At which shear strain between [001] and [110] does the minimum optical phonon frequency of Mg3ZnO4 (Pm-3m) reach 188.23 cm⁻¹, within 0.60 cm⁻¹? Runs with PET-OMAD-S in UPET 0.3.1 answer this. The available settings are 0, +1.2, +2.4 and +3.6 %. No other setting can be run.

Starting at 0 %, the result is 191.23 cm⁻¹. The search began at the limit of the available settings, and the result there was too high. With only one direction left open, the next run took +2.4 % and returned 183.31 cm⁻¹. Drawing a straight line through the last two results puts the target near +0.9 %. The run at +1.2 %, the nearest setting, gives 188.57 cm⁻¹. That result is within the tolerance, and the search stops after three runs.